We wish to determine the share of Si replaced by Ga that brings the lattice parameter c of Pt3IrSi4 (Pm) to 6.0367 Å, to within 0.0080 Å. The calculations are made in UPET with PET-MAD-S 1.6. It should be kept in mind that runs are possible at 0, 6.25, 12.5 and 25 % and at no other settings.

We begin at 12.5 % and obtain 6.1091 Å. So far the result is too high. To find out which direction lowers it, we try 0 % and obtain 6.0391 Å. With 6.0391 Å at 0 %, the target has been met. We needed two runs altogether.